**Dependence of the strain normal to the plane of GeSnSe2 (R-3m) on the biaxial strain in the (0001) plane**

The question here is which biaxial strain in the (0001) plane gives GeSnSe2 (R-3m) a strain normal to the plane of 0.5 %, within 0.1 %. It is answered by a series of PBEsol calculations in GPAW. Calculations are available only at the settings -1, -0.5, +0.5 and +1 %.

The search begins at -1 %, where the result is 1.0 %. It is established that a crystal that is stretched in a plane usually gets thinner across it. Since the value so far is too high, the search moved to +0.5 %, where the calculation gave -0.5 %.

From the last two runs, a linear estimate puts the target at roughly -0.50 %. At -0.5 %, the nearest setting available, the result is 0.5 %. The result falls within the tolerance, which ends the search after three runs.